At which pressure does the density of Pd2TeSeS2 (P2_1) reach 6.93 g/cm³, within 0.05 g/cm³? Calculations with rVV10 in the unnamed code answer this. The available settings are 0, 2, 4, 6 and 8 GPa. No others can be used.

We start at 0 GPa. The result is 5.90 g/cm³. The value so far is too low. It is known that pressure raises the density. The next run therefore used 4 GPa and gave 6.70 g/cm³. A linear estimate from the last two runs points to about 5.1 GPa. We run the closest setting, 6 GPa, and get 6.83 g/cm³. The last two runs define a straight line. It meets the target near 7.5 GPa. The nearest setting we can use is 8 GPa, which gives 6.95 g/cm³. This is within the tolerance, and the search ends.